The goal is the strain along [0001] under uniaxial stress that brings the maximum atomic spin moment of Mn3CrGe4 (R3) to 2.026 μB, with a tolerance of 0.005 μB. The runs use PBE in Quantum ESPRESSO. Only the settings -3.6, -2.4, -1.2 and 0 % are available for runs.

We start at 0 % and obtain 2.088 μB.

The first run uses a setting at the end of the available range and gives a value that is too high. Only settings on one side remain, so the next run uses -2.4 %, which gives 2.027 μB. That is within the tolerance, which ends the search after two runs.